Selecting among films with (110) faces that contain sulfur by electron affinity

This part of the data set looks for a crystal among 16 films with (110) faces that contain sulfur whose electron affinity is 3.41 eV, to within 0.07 eV. Candidates are calculated one after the other with LDA in GPAW. The crystal structures used here had already been relaxed with PBEsol before these calculations were run.

For each candidate, the band gap is already available from earlier calculations and is collected in the table that follows.

| candidate | crystal structure | film | band gap (eV) |
|---|---|---|---|
| Hf3Sn3Te2S10(110) | – | 8 Å, Te at the surface | 0.3 |
| ZnS(110) | zinc blende | 9.5 Å | 2.3 |
| RbInS2(110) | I-42d | 10.4 Å | 1.9 |
| Hf3Sn3Se2S10(110) | – | 8 Å, Se at the surface | 0.7 |
| AgGaS2(110) | I-42d | 10.0 Å | 1.6 |
| CuInS2(110) | I-42d | 5.8 Å | 0.9 |
| CdS(110) | zinc blende | 6.2 Å | 1.6 |
| Hf3Sn3S10O2(110) | – | 8 Å, O at the surface | 0.7 |
| Zn2SeS(110) | – | 8 Å, S at the surface | 1.9 |
| Cd2SeS(110) | P4/mmm | 5.5 Å | 0.5 |
| HfSnS4(110) | – | 8 Å, S at the surface | 0.8 |
| SnS(110) | Pnma | 3.8 Å | 0.8 |
| Pb2SeS(110) | P4mm | 18.4 Å | 0.8 |
| Hg2SeS(110) | Pmc2_1 | 3.7 Å | 1.0 |
| TiSnS4(110) | Imma | 12.5 Å | 0.4 |
| Hg3SeS2(110) | – | 12 Å, Se at the surface | 0.3 |

The choice of candidates followed a trend seen in earlier results for films with (110) faces that contain sulfur, where a larger band gap mostly comes with a smaller electron affinity.

1. The search begins with Hg3SeS2(110), and the calculation gives 5.20 eV.
2. The result is too high. A crystal with a larger band gap is chosen next, namely RbInS2(110), with 1.9 eV, and the calculation gives 3.41 eV.

With this the search ended, since this crystal meets the target of 3.41 eV, after two runs in total.